To find which of 9 crystals of three elements has an effective electron mass within 0.070 mₑ of 1.742 mₑ, I calculated the candidates in turn with LDA, using SIESTA. The crystal structures I started from were relaxed with PBEsol. The table below lists the band gap of each candidate, which I took from earlier calculations.

```
candidate	band gap (eV)
Na3Ca2Cl7 (I4/mmm)	3.38
Sn4SeS7 (R3m)	0.74
Sc3GaO6 (R3)	4.20
InSbSe3 (Cc)	0.64
Ga3In2N5 (R3m)	0.33
Al3InSb4 (P-4m2)	0.90
ScGa5N6 (R3)	2.33
Sc4InN5 (C2/m)	0.63
YNbO4 (P2/c)	3.34
```

From what we already know about crystals of three elements, a larger effective electron mass usually comes with a larger band gap. That guided the next pick.

For Sc4InN5, my first calculation, I got 0.403 mₑ.

As the last result was too low, the search moved to a larger band gap and took Na3Ca2Cl7 (3.38 eV), giving 0.515 mₑ.

Too low. Next I took Sc3GaO6, whose band gap is larger (4.20 eV), and got 1.701 mₑ.

So this one fits, and I did not need to look further.